At what biaxial strain in the (001) plane does the density of NiPdSi2 (P2_1/m) come to 6.91 g/cm³, within 0.01 g/cm³? The runs below, done with PET-OMAD-S in UPET 0.3.1, answer this. Keep in mind that we can run it at -1, -0.5, 0, +0.5 and +1 %, and at no other setting.

At −0.5 %, the first calculation gave 6.97 g/cm³. The value so far is too high. Since stretching a crystal usually lowers its density, the next setting belongs on the side that corrects this, so I tried 0 %, which gives 6.94 g/cm³. Going by a straight line through the last two points, the target should be reached near +0.50 %. The nearest available setting, +0.5 %, gave 6.91 g/cm³. This result is close enough to 6.91 g/cm³, so no further runs are needed. The search took three runs in total.